### Locating a prescribed shear modulus within a set of crystals of space group Immm that contain nitrogen

The question is which of 11 crystals of space group Immm that contain nitrogen has a shear modulus of 120.8 GPa, to within 3.0 GPa. Candidates are calculated one after the other with MACE-MPA-0 in MACE. Previous calculations have determined the volume per atom of all candidates. The table gives these results.

\begin{tabular}{lr}
\hline
candidate & volume per atom (Å³) \\
\hline
Th2ZnN3 & 14.91 \\
La3Ge2N3O4 & 13.06 \\
Lu2In3N5 & 12.98 \\
Ti5C2N3 & 9.79 \\
Sc2InN3 & 11.89 \\
Zr2InN3 & 12.52 \\
ZrHf4N5 & 11.77 \\
Sc3SN2 & 13.29 \\
LuIn2N3 & 12.97 \\
La2TaN3O & 14.95 \\
Sc2AlN3 & 10.51 \\
\hline
\end{tabular}

Earlier work on crystals of space group Immm that contain nitrogen links the volume per atom to the shear modulus inversely. Where the volume per atom is larger, the shear modulus mostly falls. This guides the selection.

ZrHf4N5 is calculated first. The result is 127.1 GPa. The result is above the target. Moving to a larger volume per atom leads to Zr2InN3, whose volume per atom is 12.52 Å³. The calculation gives 76.4 GPa. A straight line through the last two results puts the target at a volume per atom of about 11.86 Å³. Of the remaining candidates, Sc2InN3 comes nearest, with 11.89 Å³. It gives 120.4 GPa. With this result the sought crystal is found. The search is complete.